Using PBEsol in GPAW, we look for the strain along [111] under uniaxial stress that brings the band gap of BAs (zinc blende) to 1.006 eV, within 0.006 eV. The runs can only be made at the following settings: 0, +1.2, +2.4 and +3.6 %.

A first calculation at 0 % yields 1.083 eV. The first run was made at an extreme setting, and the result was above the target. This leaves settings on one side only. We therefore try +1.2 % next and obtain 1.049 eV.

Following a straight line through the last two points, the target should lie near +2.7 %. So the next run is at +2.4 %, the closest setting, and gives 1.006 eV. This is within the tolerance, so the search ends after three runs.